Screening crystals of space group P3m1 for a target maximum zone-centre phonon frequency without LO shift

The goal was to identify which of 9 crystals of space group P3m1 has a maximum zone-centre phonon frequency without LO shift of 683.6 cm⁻¹ to within 10.0 cm⁻¹. For this purpose, the maximum zone-centre phonon frequency without LO shift was calculated with PBEsol in VASP, one candidate after another. For each candidate, the volume per atom obtained in earlier calculations is given in the table below.

```
candidate   volume per atom (Å³)
SrHfCO                     18.27
Zn2HgS3                    21.19
YAuSO                      22.23
ZnCdNiSn                   18.57
ScGa2N3                    12.32
Cd5Hg3SeS7                 25.49
In2CS                      20.59
GaIn3AsN3                  17.00
Al6Sb2AsP3                 23.61
```

The choice of candidates was guided by earlier results for crystals of space group P3m1, in which a larger volume per atom mostly goes together with a lower maximum zone-centre phonon frequency without LO shift. We began with YAuSO, for which the calculation yields 486.9 cm⁻¹. This is below the target, so we turned to a crystal with a smaller volume per atom, namely GaIn3AsN3 (17.00 Å³), which gives 545.7 cm⁻¹. As the value lies below the target, the search continued with ScGa2N3, which has a smaller volume per atom of 12.32 Å³ and gives 688.5 cm⁻¹. With agreement within the tolerance, this crystal is the one sought, found after three runs.